Among 14 crystals that contain lithium, we look for a formation energy of -0.5354 eV/atom, within 0.0900 eV/atom. Calculations with PBE in Quantum ESPRESSO handle one candidate at a time.

Each candidate's volume per atom is already known from past calculations. The table gathers them in one place.

| candidate | structure | volume per atom (Å³) |
|---|---|---|
| NaLiB2O4 | I-4 | 8.140 |
| Sr2LiReO6 | Fm-3m | 12.408 |
| LiOsO3 | R-3c | 10.056 |
| Li2SbOF5 | P3_1 | 11.582 |
| LiGaTeS | P3m1 | 20.974 |
| LiAgN2O4 | Cm | 12.996 |
| Li2AlRu | F-43m | 13.433 |
| SrLiTiH6 | F-43m | 12.534 |
| Li2TaSbO6 | R-3 | 10.815 |
| LiAgF2 | P3m1 | 13.503 |
| LiHg | CsCl type | 18.620 |
| LiFeAs | P4/nmm | 14.618 |
| Ca3Li | Cu3Au type | 37.567 |
| Li2TaNbO6 | C2 | 12.514 |

Among crystals that contain lithium, a larger volume per atom usually goes with a higher formation energy. The search uses this as a guide.

We start with Li2AlRu. The calculation gives -0.1629 eV/atom. The result is too high. The next pick is Li2TaSbO6, with a smaller volume per atom of 10.815 Å³. It returns -2.1486 eV/atom. The last two results define a straight line. It reaches the target at a volume per atom of roughly 12.942 Å³. LiAgN2O4, at 12.996 Å³, is the nearest candidate left, and it gives -0.5180 eV/atom. It lies within the tolerance, so this is the crystal that was sought. The search took three runs.